**Formation energy across crystals of space group Cmmm**

The question is which of 10 crystals of space group Cmmm has a formation energy of -3.5145 eV/atom, within 0.0900 eV/atom. I calculated the formation energy for one candidate at a time, with r2SCAN in GPAW.

This table lists the known mean atomic mass of every candidate.

```
candidate   mean atomic mass (u)
Ta3WO8                      71.2
VW3Si8                      68.9
LiTa2AgS6                   66.9
AlAu                       112.0
NbW3Si8                     72.4
CsRbPt3S4                  103.5
Ta3Ga                      153.1
Sr3Zr2HfO9                  51.2
TaW3Si8                     79.8
TiNbGe2                     71.5
```

Among crystals of space group Cmmm, a higher mean atomic mass mostly goes with a higher formation energy. That is what earlier results show. It guided my choice here.

1. The search began with CsRbPt3S4. That gives -0.8945 eV/atom.
2. That is too high. So the next candidate has a lower mean atomic mass: Sr3Zr2HfO9, at 51.2 u. It gives -3.5761 eV/atom.

This is the one. The search among the crystals stops here.